### Finding the thickness of a film with (11-20) faces that gives GaAlN2 (R3m) a desired electron affinity

We want to find the thickness of a film with (11-20) faces at which GaAlN2 (R3m) has an electron affinity of 4.023 eV, to within 0.003 eV, using LDA calculations in SIESTA 5.4.2. These calculations start from structures previously relaxed with PBE. Calculations are available only at the following settings: 4.7, 6.3, 7.9 and 9.5 Å.

We begin at 7.9 Å and obtain 4.017 eV. The value is too low, and the direction to move is not yet known, so a second run follows at 9.5 Å. It yields 3.940 eV. The last step went the wrong way, so we go to the other side, to 6.3 Å, which gives 4.024 eV. This is within the tolerance, so the search ends here after three runs.